## Screening of crystals of four elements by transverse speed of sound

The aim is to identify which of 11 crystals of four elements has a transverse speed of sound of 2.75 km/s within 0.10 km/s. Candidates are calculated one after another with PET-MAD-S 1.6 in UPET 0.3.1.

The mean nearest-neighbour distance of each candidate, known from earlier calculations, is listed below.

\begin{tabular}{lr}
\hline
candidate & mean nearest-neighbour distance (Å) \\
\hline
AuPdSnSb (P3m1) & 2.76 \\
ZrWMo4N6 (P3m1) & 2.17 \\
ZnHgTeSe (Pmm2) & 2.59 \\
NaAgICl (P4/mmm) & 2.94 \\
Y2Zn8InAg (Pmmm) & 2.65 \\
Al4Cd2Se3S5 (Cm) & 2.48 \\
CsRbGe2Cl6 (Pm) & 2.55 \\
HfTiMo2N4 (P2/m) & 2.18 \\
Mg2CdTe2Se (P3m1) & 2.70 \\
AlGaW2B2 (Amm2) & 2.17 \\
Al2GaSbN2 (Cm) & 2.05 \\
\hline
\end{tabular}

For crystals of four elements, it is known from earlier results that a larger mean nearest-neighbour distance is mostly accompanied by a lower transverse speed of sound. This trend is used to select the next candidate.

A first calculation is made for Al2GaSbN2, yielding 3.65 km/s.

This result is above the target, so a crystal with a larger mean nearest-neighbour distance is taken next: HfTiMo2N4, whose mean nearest-neighbour distance is 2.18 Å. It gives 4.26 km/s.

The result for HfTiMo2N4 moved away from the target, contrary to the rule of thumb, which shows that the mean nearest-neighbour distance is not the only factor. The search is continued. A larger mean nearest-neighbour distance is sought in the next candidate because the last result lies above the target. This leads to CsRbGe2Cl6, with 2.55 Å, which gives 1.24 km/s.

This result is below the target, so a crystal with a smaller mean nearest-neighbour distance is taken next: Al4Cd2Se3S5, whose mean nearest-neighbour distance is 2.48 Å. It gives 2.79 km/s.

This is within the tolerance around the target of 2.75 km/s, so this crystal is the one sought. The search is ended after four runs.